A screen of crystals of three elements for a chosen volume per atom

The search covers 17 crystals of three elements. Target: a volume per atom of 9.90 Å³, within 0.80 Å³. Each run is one r2SCAN calculation in VASP for one candidate. The mean atomic mass is already known for each candidate. The table lists it.

| candidate | mean atomic mass (u) |
|---|---|
| NiRuMo (C2/m) | 85.24 |
| Zn2HgTe3 (P3m1) | 119.02 |
| Li2AgPb (F-43m) | 82.24 |
| SrLaGa8 (C2/m) | 78.43 |
| PdIrGe (P4/nmm) | 123.76 |
| Si4Ge3Sn5 (P3m1) | 76.98 |
| NbGaO2 (R-3m) | 48.66 |
| MgMoN2 (P-6m2) | 37.07 |
| RuMoSi (half-Heusler) | 75.03 |
| TaNb2N3 (P2_1/m) | 68.13 |
| CsNa2Bi (Heusler) | 96.97 |
| ZnRh2O4 (spinel) | 47.89 |
| Ta10Si3Ge3 (Fmm2) | 131.98 |
| Ag3Pd3Sn2 (R3m) | 110.04 |
| Ta3AlC2 (P6_3/mmc) | 98.98 |
| ZrTi3N4 (C2/m) | 36.36 |
| Cd3HgSe4 (Pm) | 106.71 |

In crystals of three elements, mean atomic mass and volume per atom mostly rise together: a higher mean atomic mass goes with a larger volume per atom. Earlier results show this, and we use it here.

We calculate NiRuMo first. It gives 13.30 Å³.

Too high. We move to a lower mean atomic mass and pick TaNb2N3, whose mean atomic mass is 68.13 u. This gives 10.74 Å³.

The result is above the target. Next: a crystal with a lower mean atomic mass, namely NbGaO2 (48.66 u). Result: 12.58 Å³.

This is further from the target, not closer. So mean atomic mass does not explain everything. The search continues after NbGaO2. Since the result is too high, we choose a crystal with a lower mean atomic mass. This is MgMoN2, at 37.07 u. Its result is 10.00 Å³.

That matches the target. The search stops here.